Which of 9 crystals that contain mercury has a longitudinal speed of sound of 4.0 km/s, within 0.1 km/s? Candidates are calculated one by one with r2SCAN in the unnamed plane-wave code. Candidates and their volume per atom, from earlier calculations:

| candidate | structure | volume per atom (Å³) |
|---|---|---|
| Zn5HgTe5S | P3m1 | 28.113 |
| Mg2ZnHg3O6 | C2/m | 13.366 |
| Li4MgHg3 | Im-3m | 17.873 |
| ZnHg3Se4 | Cm | 27.692 |
| Mg2CdHg3O6 | C2/m | 14.305 |
| HgSe | zinc blende | 29.555 |
| Ag2HgSiTe4 | I-42m | 31.605 |
| Hg2SeS | Cm | 27.767 |
| Mg3HgO4 | P2/m | 10.774 |

The choice rests on earlier results for crystals that contain mercury. There, the longitudinal speed of sound is mostly lower where the volume per atom is larger.

A first run on Mg2ZnHg3O6 returns a longitudinal speed of sound of 4.2 km/s. Too high. A crystal with a larger volume per atom comes next: Mg2CdHg3O6, at 14.305 Å³. It gives 4.0 km/s. Done in two runs: this crystal is the one that was looked for.